At which biaxial strain in the (0001) plane does the volume per atom of Al5Ir (R-3c) reach 14.70 Å³, within 0.02 Å³? Calculations with PBEsol in VASP answer the question. Calculations are available only at -1.6, -0.8, 0, +0.8 and +1.6 %.

The first run, at +0.8 %, gives 15.03 Å³. The value found up to this point is too high. Stretching a crystal usually gives it more volume, so the search moves to −0.8 %, where the result is 14.81 Å³. By a linear estimate from the last two runs, the target lies at about −1.60 %. The closest setting that can be used is −1.6 %, and it gives 14.69 Å³. That is close enough to the target of 14.70 Å³, and the search stops here.